For SnPbSe2 (R-3m), we look for the biaxial strain in the (10-10) plane that brings the mean nearest-neighbour distance to 2.9648 Å, allowing a tolerance of 0.0020 Å. Each run is a PBEsol calculation in VASP 6.6.1. The settings open to us are limited to -3.6, -2.4, -1.2 and 0 %, so only these can be considered.

We begin at 0 %, which gives 2.9968 Å.
We know that stretching a crystal usually moves its atoms apart. With the current value too high, this points to -2.4 % as the next setting, and the run there gives 2.9637 Å.
The run at -2.4 % gives 2.9637 Å, close enough to 2.9648 Å, and the search ends after two runs.